# Choosing the share of Ag replaced by Au at which InAg3 (P-6m2) attains a required lattice parameter c

We want the share of Ag replaced by Au at which InAg3 (P-6m2) has a lattice parameter c of 9.3746 Å, within 0.0020 Å. To find it, runs are made with PET-MAD-S 1.6 in UPET. Calculations can be run only at the following settings: 0, 3.7, 8.33 and 16.67 %.

A first calculation at 8.33 % yields 9.3639 Å. The result falls short of the target, but it does not tell us which way to go. A second run at 16.67 % gives 9.3343 Å.

Drawing a straight line through the last two results, we expect the target at about 5.3 %. The nearest setting we can use is 3.7 %. It gives 9.3736 Å. The value lies inside the tolerance, so the search finishes with three runs.